## Target shear modulus: a search among crystals that contain sodium

Among 8 crystals that contain sodium, we look for one whose shear modulus lies within 0.6 GPa of 9.2 GPa. The calculations use MACE at the MACE-MPA-0 level, one candidate at a time. For reference, the table below lists the formation energy of every candidate, taken from earlier calculations.

```
candidate      structure  formation energy (eV/atom)
Na2TeO4             Cmcm                     -1.5024
NaPd2O3             R-3m                     -0.8925
CsKNa2Au4           Pmmm                     -0.2644
NaLi2Ga3Se3S3       P31m                     -0.7821
K3Ba2NaSn2O8          P1                     -1.8841
Na12CuAgAu2O8       Amm2                     -1.1804
NaLa3Au2O6          C2/m                     -2.4981
NaLiAl2S4         C222_1                     -1.2244
```

Among crystals that contain sodium, a higher formation energy has mostly gone with a lower shear modulus in earlier results. The search uses this to decide which candidate to try.

The calculation for NaLi2Ga3Se3S3, the first candidate, yields a shear modulus of 20.5 GPa. Too high. The next choice is CsKNa2Au4, whose formation energy of -0.2644 eV/atom is higher, and it yields 9.0 GPa. With this result inside the tolerance, the crystal sought has been found.